**Matching a required transverse speed of sound across crystals of space group Cc**

To determine which of 12 crystals of space group Cc has a transverse speed of sound of 3.924 km/s (tolerance 0.100 km/s), successive MACE-MPA-0 calculations were performed in MACE 0.3.16, one candidate at a time.

Below, the candidates are listed together with their previously known mean atomic mass.

```json
[
  {"candidate": "Ni3PdGe4", "mean atomic mass (u)": 72},
  {"candidate": "SiGeCSO", "mean atomic mass (u)": 32},
  {"candidate": "Al3AsP2", "mean atomic mass (u)": 36},
  {"candidate": "Si3Ge3N8", "mean atomic mass (u)": 30},
  {"candidate": "AlP3O9", "mean atomic mass (u)": 20},
  {"candidate": "Ca2MgS3", "mean atomic mass (u)": 33},
  {"candidate": "Ca2MgTe3", "mean atomic mass (u)": 81},
  {"candidate": "ScAlInN3", "mean atomic mass (u)": 38},
  {"candidate": "SrGa2O4", "mean atomic mass (u)": 42},
  {"candidate": "ScInO3", "mean atomic mass (u)": 42},
  {"candidate": "Ca2MgSe3", "mean atomic mass (u)": 57},
  {"candidate": "MnAgAsS3", "mean atomic mass (u)": 56}
]
```

In previous work on crystals of space group Cc, crystals with a higher mean atomic mass were found for the most part to have a lower transverse speed of sound. This observation informed the order in which candidates were examined. The search started with Ni3PdGe4, yielding 2.376 km/s. Since the value was too low, SrGa2O4 was calculated next, its mean atomic mass of 42 u being lower. The result was 2.807 km/s. To raise the value, a candidate with a lower mean atomic mass was selected. AlP3O9, with 20 u, gave 4.647 km/s. Linear estimation from the two most recent results points to a mean atomic mass of about 29 u. Among the remaining crystals, Si3Ge3N8, with 30 u, is closest and gave 4.949 km/s. Against expectation, Si3Ge3N8 took the value further from the target. The mean atomic mass therefore does not determine the outcome on its own, and the search proceeded. To lower the value, a candidate with a higher mean atomic mass was selected. ScAlInN3, with 38 u, gave 3.377 km/s. A linear estimate based on the two latest results puts the target near a mean atomic mass of 35 u. The nearest remaining candidate is Al3AsP2, with 36 u, which yielded 3.893 km/s. This crystal thus satisfies the target of 3.924 km/s and concludes the search.